# Finding the share of Ti replaced by Zr that gives TiNiGe (half-Heusler) the right Young's modulus

The question is which share of Ti replaced by Zr gives TiNiGe (half-Heusler) a Young's modulus of 224.18 GPa, within a tolerance of 0.60 GPa. Each step is a calculation with r2SCAN, carried out in the unnamed code. Because runs can only be performed at 0, 25, 50, 75 and 100 %, the question comes down to choosing among these settings.

The first run, at 100 %, gives 220.95 GPa. The search began at the edge of the range, where the result turned out too low. That narrowed the options to settings on one side only, and the following run, with 75 %, gives 222.74 GPa. Fitting a straight line to the last two points puts the target near 55 %. At 50 %, the nearest setting available, the result is 225.85 GPa. The search closes without a match. The target of 224.18 GPa lies between the results for 50 % and 75 %, two adjacent settings, but both miss by more than the tolerance allows. Of the pair, 75 % comes nearest with 222.74 GPa. Interpolating linearly between them puts the target at about 63 %.